Tuning the minimum direct gap of GeS (Pnma) through the number of layers

Calculations with HSE06@PBE in GPAW 26.7.0 are used to find the number of layers at which the minimum direct gap of GeS (Pnma) comes to 1.955 eV, within 0.010 eV. All geometries had first been relaxed with rev-vdW-DF2, a different method from the one used here. The available runs cover 1, 2, 3 and 4 layers and nothing in between.

The search opens at 3 layers, where the result is 1.984 eV. That is too high, and a single run does not show which way to go, so a second run follows at 1 layer. It gives 2.481 eV. The last change was in the wrong direction. A run at 4 layers, on the other side, yields 1.954 eV. This result falls inside the tolerance, and the search stops here.